I ask at which biaxial strain in the (11-20) plane the volume per atom of Si3Ge2 (R-3m) reaches 21.9 Å³, within 0.1 Å³, and answer this with Tersoff calculations in LAMMPS. Calculations were feasible at 0, +1.5, +3 and +4.5 % and at no other setting.

A first calculation at 0 % results in 21.0 Å³. At this point my result was too low. It is known that stretching a crystal usually gives it more volume, so the next setting I chose was +3 %, and it yielded 21.9 Å³. This is close enough to 21.9 Å³ to meet the tolerance, and I stopped there.